## Searching films that contain aluminium for a given ionisation energy

One of 13 films that contain aluminium is to be found whose ionisation energy is 3.8 eV, to within 0.1 eV. PBEsol calculations in VASP treat one candidate at a time.

Earlier calculations give the band gap of each candidate:

| candidate | crystal structure | film | band gap (eV) |
|---|---|---|---|
| YSc2AlInN5(010) | Imm2 | 9.2 Å | 0.85 |
| GaAlP2(100) | Pmn2_1 | 3.8 Å | 2.04 |
| Al2InAs3(11-20) | P3m1 | 8.2 Å | 1.09 |
| Sc3AlInN5(010) | Imm2 | 6.7 Å | 0.86 |
| AlIn2Cu3O6(100) | C2/m | 15.2 Å | 0.43 |
| AlCuTe2(11-20) | R-3m | 4.0 Å | 1.79 |
| Al2In2AsN3(010) | Cm | 5.3 Å | 0.54 |
| AlGa2AsP2(010) | Cm | 3.9 Å | 1.79 |
| AlGa4As3P2(100) | I-4m2 | 7.9 Å | 0.99 |
| BaAl2Te4(100) | I422 | 4.2 Å | 2.06 |
| La2AlGaO6(100) | I4/m | 8.1 Å | 3.20 |
| Sc4AlN5(010) | Immm | 6.7 Å | 0.35 |
| AlGaIn4N6(010) | Cm | 15.3 Å | 0.68 |

For films that contain aluminium, a larger band gap has mostly gone with a higher ionisation energy in earlier results, and the choice follows this.

1. La2AlGaO6(100) is calculated first and gives 6.2 eV.
2. Too high, so next a crystal with a smaller band gap: Al2In2AsN3(010), at 0.54 eV. It gives 5.1 eV.
3. To lower the result, the next crystal has a smaller band gap: Sc4AlN5(010), 0.35 eV, giving 3.7 eV.

That is the crystal we were looking for, found after three runs.